To find the strain along [0001] under uniaxial stress at which Ga4InAs2P3 (R3m) has a density of 4.692 g/cm³ (within 0.004 g/cm³), I ran PET-OMAD-S calculations in UPET. Only 0, +1, +2 and +3 % are available as settings for the runs.

The first run, at +1 %, gives 4.744 g/cm³. So far the value is too high. The next setting follows from the fact that stretching a crystal usually lowers its density, which points to +3 %. Its result is 4.690 g/cm³.

With this result inside the tolerance, the search is complete after two runs. Between the calculated points, 4.692 g/cm³ would be hit at about +2.93 %.